Sought here is a crystal among 9 films that contain aluminium with an electron affinity of 5.130 eV, within 0.100 eV. Values come from WC in Quantum ESPRESSO 7.5, one candidate at a time. Structures used here were relaxed beforehand with PBE. Known values of the band gap, from earlier calculations, for each candidate:

```
candidate	crystal structure	film	band gap (eV)
Al2GaP3(11-20)	P3m1	7.8 Å	1.3
AlPO4(001)	P2_1	4.5 Å	5.5
ScAlN2(11-20)	P3m1	10.0 Å	2.2
Al4TeSeC2(11-20)	–	7 Å, Se at the surface	0.9
Al5As4P(11-20)	R3m	8.0 Å	1.1
Al2Rh4S9(0001)	–	8 Å, Al at the surface	0.8
Al2TeC(11-20)	–	7 Å, Te at the surface	0.8
AlP(110)	zinc blende	9.7 Å	1.0
Al3AsP2(010)	Imm2	5.9 Å	0.2
```

For films that contain aluminium, a larger band gap has mostly gone with a smaller electron affinity in earlier results. The choice is guided by that.

For ScAlN2(11-20), the first candidate, the electron affinity is 2.073 eV.

Too low. Turning to a smaller band gap, the next candidate is Al3AsP2(010) (0.2 eV), which gives 5.165 eV.

The search ends here, after two runs: this crystal meets the target, 5.130 eV.